Among 11 crystals of space group P3m1 that contain sulfur, find one with a bulk modulus of 59.8 GPa (tolerance 1.0 GPa). Calculations: PET-OMat-S in UPET, one candidate per run.

Each candidate's mean nearest-neighbour distance, from earlier calculations:

```
candidate   mean nearest-neighbour distance (Å)
Zn4Se3S                                    2.44
Ga2CS                                      2.09
Zn3Cd5SeS7                                 2.48
Mg3TeSeS                                   2.57
Mg3Cd3SeS5                                 2.52
Mg5HgS6                                    2.48
Cu8Se3S5                                   2.27
Hg4Se3S                                    2.67
Be3HgTe2S2                                 2.29
Zn4TeS3                                    2.39
Cd4Se3S                                    2.64
```

For crystals of space group P3m1 that contain sulfur, previous calculations show mean nearest-neighbour distance and bulk modulus mostly moving in opposite directions: a larger mean nearest-neighbour distance, a lower bulk modulus. The choice follows from that. The first candidate is Mg3Cd3SeS5, with a bulk modulus of 51.9 GPa. Fell short. Next, Zn4Se3S, whose mean nearest-neighbour distance is smaller at 2.44 Å, gives 57.6 GPa. Linear estimate: the target sits at a mean nearest-neighbour distance near 2.41 Å. Of the remaining candidates, Zn4TeS3 (2.39 Å) is closest, giving 58.4 GPa. By a linear estimate the target needs a mean nearest-neighbour distance of about 2.30 Å. I ran Be3HgTe2S2 (2.29 Å), the nearest remaining, and got 59.3 GPa. So this one matches 59.8 GPa, and the search ends here.